This section searches for the share of Ru replaced by Os that gives RuP2 (Pnnm) a lattice parameter b of 5.9234 Å, with a tolerance of 0.0020 Å. All runs use PET-OMat-S, as implemented in UPET. The available settings are limited to 0, 25, 50, 75 and 100 %.

The first run, at 0 %, gives 5.9115 Å. The first run sat at the limit of the available settings and fell short of the target. The next run, with 25 %, gives 5.9220 Å. The target value 5.9234 Å is reached within the tolerance, which ends the search.